We search 12 crystals that contain oxygen for one with an onset of strong absorption of 2.91 eV to within 0.10 eV, running TASK calculations in VASP one candidate at a time. Structural relaxation was done in a separate step with r2SCAN, ahead of these calculations. Here is the band gap of each candidate, as found in earlier calculations.

```
candidate,structure,band gap (eV)
PbTiO3,cubic perovskite,2.4
LaSO,Cmce,2.3
BaSnO3,cubic perovskite,2.3
La2AlGaO6,R-3,5.6
La2AlInO6,R-3,5.8
W3MoO12,I4mm,1.0
HfSnPb2O6,P4/mmm,3.8
ZrSnPb2O6,P4/mmm,3.7
Ti3Bi4O12,I4/mmm,2.4
LaSeO,Cmce,1.2
La2ScAlO6,R-3,5.6
TiO2,Pbca,3.2
```

In earlier results for crystals that contain oxygen, band gap and onset of strong absorption mostly rise together: a larger band gap tends to mean a higher onset of strong absorption.

The search begins with HfSnPb2O6, which gives 4.85 eV.

Since the result is above the target, we pick a crystal with a smaller band gap, namely LaSeO (1.2 eV). It gives 2.98 eV.

With this result within the tolerance, we have found our crystal after two runs in total.